## Exercise: choosing from crystals of space group Imm2 by mean nearest-neighbour distance

Out of 14 crystals of space group Imm2, the aim was to find one with a mean nearest-neighbour distance of 2.6112 Å, allowing 0.0300 Å. Candidates were calculated one after another with PBEsol in VASP.

Before any runs were made, the mean atomic mass of every candidate was available, and the table listed it.

| candidate | mean atomic mass (u) |
|---|---|
| AgSi2P3 | 43 |
| Hg2SiH2O5 | 51 |
| B5SbAs2P2 | 39 |
| Hg5TeSe4 | 145 |
| Cu4Au3 | 121 |
| KLaSb | 100 |
| Nb2AsP | 73 |
| Ga3Bi2P | 110 |
| Al3Ga2P4N | 36 |
| Cd3Te2S | 104 |
| NbRhIr2O8 | 59 |
| GaInTlSb3 | 126 |
| GaIn2P3 | 65 |
| Cd3Se2S | 88 |

The choice was guided by earlier results for crystals of space group Imm2: among them, a higher mean atomic mass mostly came with a larger mean nearest-neighbour distance. For the first candidate, Hg2SiH2O5, the calculation gave 1.5205 Å. The last value fell short of the target, so Hg5TeSe4, with its higher mean atomic mass of 145 u, was calculated next, giving 2.6718 Å. Since the last result was too high, a candidate with a lower mean atomic mass was taken. For GaInTlSb3 (126 u), 2.7565 Å was obtained. The result for GaInTlSb3 moved away from the target, against the rule of thumb, so mean atomic mass was not all that counted. The search went on. Being too high, the result led to the choice of Ga3Bi2P, a crystal with a lower mean atomic mass of 110 u, which yielded 2.4880 Å. The linear estimate from the last two runs was a mean atomic mass of about 117 u. Among the crystals left, Cu4Au3, at 121 u, was nearest, and its calculation gave 2.5840 Å. This crystal met the target within the tolerance, and the search ended after five runs.